Surface energy of films that contain indium: search for a set value

Task: among 15 films that contain indium, find one with a surface energy of 0.31 J/m² (tolerance 0.04 J/m²). Method: MACE-MPA-0, in MACE, one candidate per run. Mean nearest-neighbour distance of the candidates, from earlier calculations:

| candidate | crystal structure | film | mean nearest-neighbour distance (Å) |
|---|---|---|---|
| Ga2InSbAs2(11-20) | P3m1 | 10.7 Å | 2.53 |
| AlGaIn2Sb4(11-20) | P3m1 | 11.2 Å | 2.73 |
| La2ScInO6(010) | P2_1/c | 11.7 Å | 2.16 |
| In4CoAu(11-20) | R-3m | 9.1 Å | 2.66 |
| ScInO3(11-20) | R3c | 5.4 Å | 2.05 |
| In2SbP(11-20) | R-3m | 5.9 Å | 2.75 |
| In5AsP4(100) | Imm2 | 8.5 Å | 2.55 |
| GaInBiI(10-10) | P6_3mc | 8.8 Å | 2.94 |
| GaIn2As3(11-20) | P3m1 | 10.7 Å | 2.56 |
| Al3In2Sb4As(11-20) | R3m | 4.4 Å | 2.63 |
| Y2ScInN4(010) | Cm | 8.4 Å | 2.21 |
| InCu3O2(100) | P2 | 13.7 Å | 1.92 |
| NaInSe2(11-20) | R-3m | 4.0 Å | 2.70 |
| InSn(110) | P4/mmm | 4.7 Å | 3.27 |
| Na3In(100) | I4/mmm | 7.3 Å | 3.27 |

In earlier results for films that contain indium, the surface energy is mostly lower where the mean nearest-neighbour distance is larger. This is used to select among the candidates.

First candidate: ScInO3(11-20), with a surface energy of 1.27 J/m². The result exceeds the target. Next: In2SbP(11-20), whose mean nearest-neighbour distance is larger (2.75 Å). Result: 0.35 J/m². This meets the target of 0.31 J/m², so the search ends with this crystal.